We look among 13 crystals of space group Cm for one whose minimum direct gap equals 0.929 eV to within 0.050 eV. Each candidate in turn receives a PBEsol+D3(BJ) calculation in GPAW 26.7.0. Before these calculations, we relax the crystal structures with PBEsol.

The following table lists the mean atomic mass of each candidate, which is known beforehand.

| candidate | mean atomic mass (u) |
|---|---|
| Al3InSbAs3 | 68 |
| Al3Ga2InSb6 | 89 |
| Zn4HgSe2S3 | 72 |
| Cd10TeSe8S | 96 |
| Al3InAs4 | 62 |
| Zn10TeSe8S | 72 |
| MgSiO3 | 20 |
| Al3Ga2InP6 | 43 |
| Al3Ga2InAs6 | 65 |
| MgZn2CdO4 | 41 |
| Al3Ga2InN6 | 35 |
| AlGa2InS6 | 47 |
| MgZnCdO3 | 42 |

The choice of the next candidate follows a trend seen in earlier results for crystals of space group Cm: a higher mean atomic mass mostly comes with a smaller minimum direct gap.

For MgSiO3, our first candidate, the calculation yields 1.682 eV.

The value lies above the target. We therefore choose AlGa2InS6, with a higher mean atomic mass of 47 u, and obtain 1.507 eV.

We are above the target and move to Zn4HgSe2S3, whose mean atomic mass of 72 u is higher. This gives 0.209 eV.

The last two results, joined by a straight line, point to a mean atomic mass of about 58 u. Of the candidates left, Al3InAs4 (62 u) comes closest, and its calculation returns 1.164 eV.

Drawing a straight line through the two latest results, we expect the target at a mean atomic mass of roughly 64 u. Al3Ga2InAs6, with 65 u, lies nearest among the rest. It yields 0.896 eV.

Here the result agrees with the target of 0.929 eV, which identifies this crystal as the one sought.